This memo tracks a search on Si3GeO8 (Pmmm). The strain along [100] under uniaxial stress is varied until the minimum direct gap is 3.739 eV within 0.008 eV. All runs use PBEsol in VASP. The run grid is fixed at 0, +0.5, +1 and +1.5 %. Points between these settings cannot be run.

First run, at 0 %: 3.892 eV. Too high on the first run, which used an end setting. The remaining settings all lie on one side. Next: +1 %. Result: 3.789 eV.

A straight line through the last two runs reaches the target at about +1.49 %. The nearest available setting is +1.5 %. It gives 3.738 eV. The result is close enough to 3.739 eV. The search ends here, after three runs.